## Setting the density of states near the Fermi level of HfGe2 (Cmcm) through the thickness of a film with (001) faces

The task was to find, by calculation with PBE in CP2K, the thickness of a film with (001) faces at which HfGe2 (Cmcm) has a density of states near the Fermi level of 0.378 states/eV per atom within 0.002 states/eV per atom. Keep in mind that we can run it at 3.8, 5.6, 7.5 and 9.4 Å, and at no other setting.

The first run, at 5.6 Å, gave 0.467 states/eV per atom. This is above the target, but a single run doesn't show which way to move. A second run at 7.5 Å gave 0.377 states/eV per atom. That meets the target within the tolerance, so there was no need to go further. In all, the search used two runs.